For Co5Mo3 (R32), we are looking for the share of Co replaced by Ru that gives a lattice parameter a of 6.74 Å within 0.02 Å. Each run is a SevenNet-0 calculation in SevenNet. The available settings are 0, 20, 60, 80 and 100 %, and nothing in between can be run.

At 0 %, the starting point, the result is 6.50 Å.

A value that is too low from the very end of the range narrows things down to one side. Our next run therefore used 20 %, and it returned 6.67 Å.

Since the last step was in the right direction but too short, we pushed on to 80 %, which gives 6.88 Å.

The target lies between the results at 20 % and 80 %, so we went to 60 %, in between. It gives 6.73 Å.

That is within the tolerance, so the search ends here after four runs.